Screening crystals of three elements for a target density

This memo reports a search among 8 crystals of three elements for one with a density of 3.92 g/cm³, to within 0.20 g/cm³. Candidates are calculated one after another with PET-OMat-S using UPET.

Known values of mean atomic mass for all candidates are given in the following table.

| candidate | structure | mean atomic mass (u) |
|---|---|---|
| Au4BrN | P-43m | 147.0 |
| ZrV2Co2 | I4/mmm | 62.2 |
| HfTa2Si6 | C222 | 78.8 |
| In3SbAs2 | I-4m2 | 102.7 |
| LiMgSb | P4/nmm | 51.0 |
| MgZn5O6 | P3m1 | 37.3 |
| Al5Co2Pt3 | Cmmm | 83.8 |
| CuBi2O4 | I4/mmm | 77.9 |

Guided by earlier results for crystals of three elements, where a higher mean atomic mass mostly came with a higher density, the search picks candidates accordingly.

A first calculation for HfTa2Si6 returns 8.61 g/cm³.

That is too high, so a crystal with a lower mean atomic mass is next: LiMgSb, with a mean atomic mass of 51.0 u. It gives 3.92 g/cm³.

The crystal meets the requirement, so no further candidates are checked. Total: two runs.